The question was which of 13 crystals of space group P4/mmm that contain oxygen had an effective electron mass of 0.76 mₑ, within 0.02 mₑ. We calculated the effective electron mass one candidate at a time, with PBE in VASP.

The table below gave the band gap for every candidate, taken from earlier calculations.

| candidate | band gap (eV) |
|---|---|
| Ba2Hf3PbO9 | 3.38 |
| HfTi2Ge3O9 | 1.04 |
| Sr3Hf2SnO9 | 2.75 |
| CaTiSO2 | 0.85 |
| CsNb2BiO7 | 1.61 |
| KZr2BiO6 | 2.01 |
| Ca2Hf3PbO9 | 2.85 |
| Ba3Zr2HfO9 | 3.18 |
| LaLuSc2O6 | 2.73 |
| Sr2Hf3PbO9 | 3.09 |
| Ba2CaHf3O9 | 3.58 |
| LiYHf2O6 | 3.05 |
| Sc2HfPbO6 | 0.81 |

Earlier results for crystals of space group P4/mmm that contain oxygen showed that those with a larger band gap mostly had a larger effective electron mass. We used that to guide the choice.

Our first calculation was for Sr2Hf3PbO9 and gave an effective electron mass of 0.83 mₑ.

It was too high, so we went for a crystal with a smaller band gap. That was LaLuSc2O6, at 2.73 eV, and it came out at 0.68 mₑ.

A straight line through the last two results put the target at a band gap of about 2.92 eV. Of the crystals left, Ca2Hf3PbO9 came nearest, with 2.85 eV, and it gave 0.76 mₑ.

So this crystal was the one, and the search ended.